Using PBE in VASP 6.6.1, I search for the strain along [110] under uniaxial stress that gives Mn2In8CuAu (P422) a uniaxial stress of 1.1 GPa, with a tolerance of 0.1 GPa. In this workflow I am limited to the settings -2, -1, +1 and +2 %.

At -2 %, the first calculation yields -1.4 GPa. So far the result has been too low. More stretching needs more tensile stress, which is why I chose -1 % for the next run. The result was -0.7 GPa.

A linear estimate from the last two runs puts the target near +1.6 %, so I run at +2 %, the closest setting available. It gives 1.3 GPa. The results at -1 % and +2 % bracket the target. A run at +1 %, in between, gives 0.7 GPa. No setting meets the target. Settings +1 % and +2 % are neighbours, and 1.1 GPa falls between their results, yet both miss by more than the tolerance. I report +2 % as the closest, at 1.3 GPa, and note that linear interpolation puts the target near +1.7 %.